The question: at which pressure does the lattice parameter a of Al4In2Sb3N3 (P3m1) reach 3.15 Å, within 0.01 Å? Calculations with r2SCAN+rVV10 in the unnamed code answer it. Only the settings 0, 2, 4 and 6 GPa are open to us.

The search starts at 4 GPa, which gives 3.17 Å. At this point the value is too high. A known fact helps here: pressure usually shortens the lattice parameters. It points the search toward 6 GPa. The value for 6 GPa is 3.15 Å. This meets the target within the tolerance. The search took two runs.